Calculations with PBE in VASP are used to find the biaxial strain in the (0001) plane at which the mean nearest-neighbour distance of GeSiC2 (R3m) equals 1.7864 Å to within 0.0010 Å. Within this work, runs are possible at 0, +0.8, +1.6 and +2.4 % and at no other settings.

The first run, at 0 %, gives 1.7790 Å. It is known that stretching a crystal usually moves its atoms apart. With the present value too low, the next run therefore uses +0.8 %, which yields 1.7859 Å. With this value inside the tolerance, the search is complete after two runs.